Goal: find the biaxial strain in the (001) plane at which Hf2TiSiO8 (Cmm2) has a volume per atom of 10.37 Å³ (±0.02 Å³). All runs used PBEsol in VASP. Runs are only available at -3, -2, -1 and 0 %.

A first run at 0 % gives 10.66 Å³. Stretching a crystal usually gives it more volume. With the current value too high, that points to -2 %, and the run there gives 10.37 Å³. That meets the target of 10.37 Å³ within the tolerance, so no further runs are needed.